Task: find which of 10 crystals of the Cu3Au type has a density of 10.812 g/cm³, within 0.300 g/cm³. The density is calculated for one candidate at a time with SCAN in GPAW.

The mean atomic mass is available for all candidates beforehand:

\begin{tabular}{lr}
\hline
candidate & mean atomic mass (u) \\
\hline
YTl3 & 176 \\
YAl3 & 42 \\
VPd3 & 93 \\
HfRh3 & 122 \\
Ga3Rh & 78 \\
AlCo3 & 51 \\
HfAl3 & 65 \\
BaPb3 & 190 \\
SrPb3 & 177 \\
Mg3In & 47 \\
\hline
\end{tabular}

Within crystals of the Cu3Au type, candidates with a higher mean atomic mass have mostly shown a higher density in earlier results, which directs the selection.

First, AlCo3 is calculated. Its density is 7.348 g/cm³.

Next, with a higher mean atomic mass: HfRh3 (122 u), giving 13.585 g/cm³.

The last two results give a linear estimate of about 90 u for the mean atomic mass, so VPd3, at 93 u, is next. It gives 10.608 g/cm³.

The search stops here, since this crystal matches 10.812 g/cm³.